Target: minimum direct gap of 1.55 eV, within 0.10 eV, among 11 crystals of space group P4/mmm. Method PBEsol, program GPAW, one candidate per run. Earlier calculations give the formation energy of all candidates. They are collected in the following table.

```
candidate   formation energy (eV/atom)
Rb2CdPbF6                        -2.41
Li2SnPbI6                        -0.69
CsTlSn2Cl6                       -1.23
CsRbPb2F6                        -2.46
Sr3ZrTi2O9                       -3.25
SrCdF4                           -3.02
Cs2NaBiF6                        -2.59
Ca2ScTaO6                        -3.11
K2PtF4                           -2.08
CaHfSO2                          -2.68
SnPb3Te4                         -0.34
```

The selection was guided by earlier results for crystals of space group P4/mmm, according to which those with a higher formation energy mostly have a smaller minimum direct gap. The search begins with Rb2CdPbF6, which gives 3.33 eV. This is too high, so a crystal with a higher formation energy is taken next: Li2SnPbI6, with -0.69 eV/atom. It gives 0.45 eV. By the linear estimate, the formation energy should be about -1.35 eV/atom. Nearest among the remaining crystals: CsTlSn2Cl6, -1.23 eV/atom, giving 0.53 eV. Since the result is too low, K2PtF4 follows, its formation energy being lower at -2.08 eV/atom. It gives 1.82 eV. Search closed without a match. From the results so far and the rule used to guide the search, the wanted crystal is expected to have a formation energy between -2.08 eV/atom and -1.23 eV/atom, but none of the untried candidates falls in that range. The closest result was obtained for K2PtF4, at 1.82 eV. Runs made: four runs.